**Biaxial strain in the (0001) plane as a route to a target volume per atom in PdPtSi (P-62m)**

Calculations with PBE in the unnamed plane-wave code serve to find the biaxial strain in the (0001) plane that brings the volume per atom of PdPtSi (P-62m) to 14.633 Å³, to within 0.006 Å³. Calculations are available only at -1.5, -1, -0.5 and 0 %, so the answer must be chosen from these settings.

The search begins at 0 % with a value of 14.710 Å³.

The value so far is too high. Since stretching a crystal usually gives it more volume, the next run uses -1 %, which gives 14.636 Å³. With this result inside the tolerance, the search stops.